At which biaxial strain in the (0001) plane does the density of Ca2BrN (R-3m) reach 3.41 g/cm³, within 0.01 g/cm³? SevenNet-0 calculations in SevenNet 0.13.0 answer this. Runs can be done only at 0, +0.75, +1.5 and +2.25 %.

The first run, at +0.75 %, gives 3.44 g/cm³. So far the result is too high, and stretching a crystal usually lowers its density. The search therefore moves to +2.25 % and obtains 3.37 g/cm³. The linear estimate from the last two runs is about +1.39 %, so the next run is at +1.5 %, the closest available setting: 3.40 g/cm³. The result is close enough to 3.41 g/cm³, and the search ends here.